Calculations with MACE-MPA-0 in MACE are used to search 11 crystals of four elements for one whose mean nearest-neighbour distance comes to 2.02 Å, allowing a deviation of 0.01 Å, with one candidate calculated at a time.

The mean atomic mass of each candidate is already known and is listed in the table below.

```
candidate            mean atomic mass (u)
GaIn3As2N2 (P-4m2)                  74.01
AlGa2PN2 (P3m1)                     37.57
La2ScNiO6 (P4/mmm)                  47.75
Ba2ZrTiO6 (Fm-3m)                   50.97
Al2Ga2PN3 (Pm)                      33.30
AgAu3Bi4O8 (Imm2)                  103.92
La2YAlO6 (P4/mmm)                   48.97
LuYTa2O8 (C2)                       62.81
GaInB2N4 (P2/m)                     32.77
TaVSiC (R3m)                        68.00
Mg2Cd4Se3S3 (P-3m1)                 69.28
```

For crystals of four elements, earlier results indicate that a higher mean atomic mass mostly comes with a larger mean nearest-neighbour distance. This relation is used to direct the search. The first crystal calculated is Ba2ZrTiO6, which gives 2.20 Å. The result is too high, so a candidate with a lower mean atomic mass is needed, and AlGa2PN2, at 37.57 u, gives 2.02 Å. With this result, the crystal in question is identified as the one that was sought, after two runs in total.